**Finding a crystal with a set formation energy among crystals that contain bismuth**

The aim is to find, among 11 crystals that contain bismuth, a crystal with a formation energy of -1.695 eV/atom, to within 0.050 eV/atom. Each candidate is calculated in turn with PBE+U in VASP.

Known values of the mean atomic mass for the candidates:

| candidate | structure | mean atomic mass (u) |
|---|---|---|
| Ga2Co2Bi2O9 | Pbam | 55 |
| GdFe4Bi3O12 | Pm | 60 |
| EuGaBi4 | Pnma | 176 |
| Rb2Mn2Bi2O7 | P-3m1 | 62 |
| Mn3FeBi4O12 | R3 | 62 |
| NdGdBiSb3 | C2/m | 146 |
| Mn2AgBiO4 | P4/nmm | 61 |
| Cr2BiSbO6 | R3 | 53 |
| Na3Cr2BiO6 | C2/m | 40 |
| Mn7BiO12 | Cm | 39 |
| V3BiO6 | Cc | 46 |

For crystals that contain bismuth, earlier results show mean atomic mass and formation energy mostly rising together: a higher mean atomic mass usually means a higher formation energy. I pick candidates accordingly. I start with Mn7BiO12, which gives -1.941 eV/atom. Since the value falls short, I move to a higher mean atomic mass and choose Ga2Co2Bi2O9 (55 u). The result is -1.730 eV/atom. The result is close enough to -1.695 eV/atom. I take this crystal as the answer.